This entry searches for the biaxial strain in the (0001) plane at which MgZnO2 (R-3m) has a minimum direct gap of 2.211 eV, within 0.008 eV. All runs use RPBE in SIESTA 5.4.2. Runs are available only at -2, -1, 0, +1 and +2 %.

At 0 %, the first run gives 2.139 eV. Too low. A second run at +1 % shows which way to go. It gives 2.091 eV. Wrong direction. So the next run is at −2 %, on the other side. Result: 2.228 eV. The target lies between the results at −2 % and 0 %. So the next run is at −1 %, between them. It gives 2.186 eV. Result: no setting found. The target, 2.211 eV, sits between the values for the neighbouring settings −2 % and −1 %. −2 % is nearest with 2.228 eV. A linear estimate places 2.211 eV at about −1.6 %.